Among 10 crystals of space group P-4m2, is there one whose Debye temperature comes to 400 K, within 9 K? The Debye temperature of each candidate is worked out in turn, using PET-MAD-S 1.6 in UPET.

The table that follows sets out the volume per atom for each candidate, taken from earlier calculations.

| candidate | volume per atom (Å³) |
|---|---|
| HfSiC2 | 12.851 |
| CdPbAs2 | 29.914 |
| MgCdSe2 | 27.482 |
| InAlSb2 | 32.126 |
| Nb5VSn2 | 18.140 |
| Al3Ga3Cd2 | 18.155 |
| Al2SbP | 24.721 |
| Ga2SbP | 24.323 |
| In2SbP | 30.059 |
| Ga2AsN | 16.505 |

The choice is guided by what earlier results show for crystals of space group P-4m2: those with a larger volume per atom mostly have a lower Debye temperature.

1. We start with MgCdSe2, which gives 217 K.
2. The last result is too low. Going to a smaller volume per atom means Ga2AsN, with 16.505 Å³, and its result is 405 K.

This crystal is the one the search set out to find.